Which of 12 crystals that contain tantalum has a density of states near the Fermi level of 0.508 states/eV per atom, within 0.030 states/eV per atom? Candidates are calculated one by one with PBEsol in GPAW 26.7.0. Mean nearest-neighbour distance of the candidates, from earlier calculations:

| candidate | mean nearest-neighbour distance (Å) |
|---|---|
| Ca2TaFeO6 (P4/mmm) | 2.054 |
| Ta2W3 (C2/m) | 2.727 |
| TaMoCN (P3m1) | 2.184 |
| Zr3TaC4 (Pm-3m) | 2.300 |
| TaWMo2P4 (Amm2) | 2.448 |
| TaCu6W (P-6m2) | 2.571 |
| TaCd2 (Cmmm) | 2.862 |
| ScTaSiGe (Pmc2_1) | 2.565 |
| ScZrTaV (Pmm2) | 2.837 |
| TaCo6W (P4/mmm) | 2.506 |
| ZrTiTaN3 (P3m1) | 2.171 |
| TaMoN2 (Imm2) | 2.171 |

Guide for the selection: in earlier results for crystals that contain tantalum, mean nearest-neighbour distances and densities of states near the Fermi level mostly rise together.

1. ZrTiTaN3 is run first and gives 0.400 states/eV per atom.
2. The result is below target, so TaMoCN, with a larger mean nearest-neighbour distance of 2.184 Å, is next. It gives 0.266 states/eV per atom.
3. Against expectation, TaMoCN lands further from the target. So mean nearest-neighbour distance is not the only factor. Result too low. Next candidate TaWMo2P4, mean nearest-neighbour distance 2.448 Å, larger than before. Result 0.388 states/eV per atom.
4. From a linear estimate, the target lies at a mean nearest-neighbour distance of about 2.708 Å. Ta2W3 has 2.727 Å and yields 0.523 states/eV per atom.

The result is close enough to 0.508 states/eV per atom, so this crystal is the one. Search finished.